A search of crystals that contain zirconium for a given Young's modulus

Which of 14 crystals that contain zirconium has a Young's modulus of 234.71 GPa, within 10.00 GPa? To find out, the Young's modulus was calculated for one candidate after another with PET-OMAD-S in UPET. The following table shows the formation energy of each candidate, which was obtained in earlier calculations.

```
candidate,structure,formation energy (eV/atom)
ZrHf2TiSi4,Pm,-0.9071
Zr2TiOs3,P-3m1,-0.5216
Zr2Hf3C2N3,Cm,-1.6346
MgZr2IN3,P4/mmm,-1.3901
ZrCu2Sb2,P-3m1,-0.2412
Zr3MoN4,P-6m2,-1.5195
ZrPdSi,half-Heusler,-0.8109
ZrSnN2,Ima2,-0.7911
ZrHf2C3,Immm,-0.9827
ZrPtSi2,Pmn2_1,-0.8044
Zr2Hf5C7,I4/mmm,-0.9864
Zr2VCN2,I4mm,-1.2948
LuZr2B6,R-3m,-0.9325
ZrNbSi2,Pmc2_1,-0.8465
```

Previous results indicate that, for crystals that contain zirconium, those with a higher formation energy tend to have a lower Young's modulus. I used this to select the candidates. The search started with ZrCu2Sb2, giving a Young's modulus of 79.11 GPa. Since the result is too low, I moved to ZrSnN2, whose formation energy is lower at −0.7911 eV/atom, and this gives 69.01 GPa. Contrary to the rule of thumb, ZrSnN2 is further from the target, so other factors besides the formation energy must play a part. The search continues. Since the result is too low, I moved to Zr2VCN2, whose formation energy is lower at −1.2948 eV/atom, and this gives 351.91 GPa. A linear estimate based on the last two results suggests a formation energy of about −1.0861 eV/atom. Of the remaining crystals, Zr2Hf5C7 (−0.9864 eV/atom) lies nearest to this, and its result is 371.37 GPa. This is further from the target than before, despite the formation energy of Zr2Hf5C7, so the formation energy alone cannot guide the search. I carried on nonetheless. Since the result is too high, I moved to ZrPtSi2, whose formation energy is higher at −0.8044 eV/atom, and this gives 168.13 GPa. Based on a straight line through the last two results, the formation energy needed is about −0.8640 eV/atom. The closest remaining candidate is ZrNbSi2 (−0.8465 eV/atom), giving 240.39 GPa. ZrNbSi2 comes out at 240.39 GPa, which meets the target of 234.71 GPa, so six runs were enough.